**Pressure and the minimum direct gap of SnSiO4 (P2_1/c)**

Search for the pressure that brings the minimum direct gap of SnSiO4 (P2_1/c) to 2.32 eV, within 0.02 eV. The values are calculated with PBEsol in Quantum ESPRESSO 7.5. The set of possible settings is fixed. It consists of 0, 2.5, 5 and 7.5 GPa.

A first calculation at 0 GPa yields 2.11 eV.

A value that is too low at an end setting leaves one direction open. The search takes that direction. 5 GPa gives 2.32 eV. That meets the tolerance, and the search stops after two runs.